This section determines the biaxial strain in the (001) plane for which GaTlAsP (Pmm2) has a volume per atom of 24.937 Å³, with a tolerance of 0.040 Å³. The calculations were done with VASP at the PBEsol level. Only the settings -1.5, -0.75, 0, +0.75 and +1.5 % can be run.

A first calculation at +1.5 % yields 25.101 Å³. So far the value is too high. It is known that stretching a crystal usually gives it more volume. The next setting is therefore 0 %, which gives 24.749 Å³. A linear estimate from the last two points puts the target near +0.80 %. The run at +0.75 %, the closest available setting, gives 24.927 Å³. The deviation from the target is within the tolerance, which ends the search.